This search aims to identify, among 10 crystals that contain sulfur, one whose minimum direct gap equals 0.67 eV within 0.04 eV. The minimum direct gap of each candidate is computed individually with PBE+D3(BJ) in GPAW. All calculations used structures that had previously been relaxed with PBE.

The candidates are listed below together with their mean atomic mass, which is known in advance.

```
candidate,structure,mean atomic mass (u)
Be2SeS,P-4m2,32
NaS,P-62m,28
Na2SO,P31m,24
MgCdTeS,R3m,74
MgZnCdS3,P3m1,50
AlGaIn2S6,R3,52
AlGa3S6,Cm,43
Mg3HgS4,P3m1,50
ZnCdSeS,P3m1,72
Ga2SeS,Pmn2_1,63
```

For crystals that contain sulfur, the minimum direct gap is mostly smaller where the mean atomic mass is higher, according to earlier results. This relation informs the selection.

1. The first crystal taken up is AlGa3S6, and its minimum direct gap is found to be 1.14 eV.
2. Because the result lies above the target, the choice falls on a crystal with a higher mean atomic mass, namely AlGaIn2S6 (52 u). The calculated value is 0.84 eV.
3. On a linear estimate from the last two results, the target corresponds to a mean atomic mass of about 57 u. The nearest remaining candidate is Ga2SeS, with 63 u. It gives 1.58 eV.
4. The result for Ga2SeS moved away from the target, contrary to the rule of thumb, which shows that the mean atomic mass is not the only factor. The search continues. To bring the result down, a candidate with a higher mean atomic mass is needed. The next calculation is for MgCdTeS, with a mean atomic mass of 74 u, and gives 0.69 eV.

The result matches the target of 0.67 eV within the tolerance, so this crystal is the one sought, found after four runs.